For SrLiIn3P4 (P-43m), we seek the share of In replaced by Al at which the density comes to 3.54 g/cm³ within 0.08 g/cm³, using PBEsol calculations in VASP 6.6.1. Calculations are available only at 0, 33.3, 66.7 and 100 %, so the answer must be chosen from these settings.

Starting at 0 % gives 4.02 g/cm³. The opening run, at the outermost setting, returned a value that is too high. The remaining candidates all lie on one side of it, so 66.7 % follows, with a result of 3.07 g/cm³. A straight line through the last two runs reaches the target near 34 %. The nearest available setting, 33.3 %, gives 3.58 g/cm³. At 33.3 %, the result of 3.58 g/cm³ is close enough to 3.54 g/cm³. In total the search took three runs.